I go through 13 crystals of two elements one by one, calculating the density with PBE in the unnamed code, until one is within 0.40 g/cm³ of 2.07 g/cm³.

Known mean atomic mass of each candidate:

```
candidate   structure  mean atomic mass (u)
Si4Br3          P-3m1                  50.3
RuMo3           Fm-3m                  97.2
Si4Ge        P6_3/mmc                  37.0
Al4Ni            I4/m                  33.3
Pt2Te          P6/mmm                 172.6
BaTa2        fluorite                 166.4
Ta2C3           P-3m1                  79.6
AgAs2          P6/mmm                  85.9
KSi3            I-4m2                  30.8
Zn4O            Fd-3m                  55.5
TeO4             P4mm                  38.3
BaCu3      Cu3Au type                  82.0
Ga2As3           R-3m                  72.8
```

I go by a trend from earlier results for crystals of two elements: the ones with a higher mean atomic mass mostly also have a higher density.

The first crystal I calculate is Pt2Te, with a density of 15.14 g/cm³. Above target, so I go to KSi3, with a lower mean atomic mass of 30.8 u, and get 2.30 g/cm³. This is the crystal sought. Search finished after two runs.